Transverse strain of Rb2Sn2O5 (P4/mmm) as a function of strain along [100] under uniaxial stress

The task is to determine the strain along [100] under uniaxial stress at which the transverse strain of Rb2Sn2O5 (P4/mmm) reaches 1.074 %, within 0.100 %. This is addressed by calculations with PBEsol in SIESTA 5.4.2. Only the following settings can be evaluated: -2.4, -1.2, +1.2 and +2.4 %.

An initial run is made at -1.2 % and gives 0.573 %. With the result too low, the next setting is chosen on the side indicated by physics: a crystal that is stretched in one direction usually shrinks across it. The run at -2.4 % returns 1.102 %. This satisfies the tolerance, and the search is concluded. By interpolation between the runs, a value of exactly 1.074 % corresponds to about -2.34 %.